We're looking among 9 crystals that contain tin for one with a Debye temperature of 292.11 K, give or take 10.00 K. Each candidate is calculated with PBE in GPAW, one after the other.

Earlier calculations give us the mean nearest-neighbour distance for each candidate. They are collected here:

| candidate | mean nearest-neighbour distance (Å) |
|---|---|
| SnC3 (P-4m2) | 1.81 |
| Ge2SnTe2Se (P3m1) | 2.86 |
| SiGe3Sn2 (Cm) | 2.52 |
| Si3Sn (P-4m2) | 2.46 |
| Si2Ge3Sn (I-4m2) | 2.49 |
| LiScSn (half-Heusler) | 2.74 |
| Mg8SiSn3 (Pm-3m) | 2.85 |
| CaSnO3 (cubic perovskite) | 2.20 |
| Cs2SnCl6 (Fm-3m) | 2.77 |

So for crystals that contain tin, the earlier results suggest a rule: when the mean nearest-neighbour distance is larger, the Debye temperature is mostly lower. We use that to pick candidates.

So we try Si2Ge3Sn first, and the Debye temperature is 359.64 K.

The result is above the target, so we pick a crystal with a larger mean nearest-neighbour distance, namely SiGe3Sn2 at 2.52 Å, and get 292.49 K.

So this crystal is the match, and the search ends after two runs.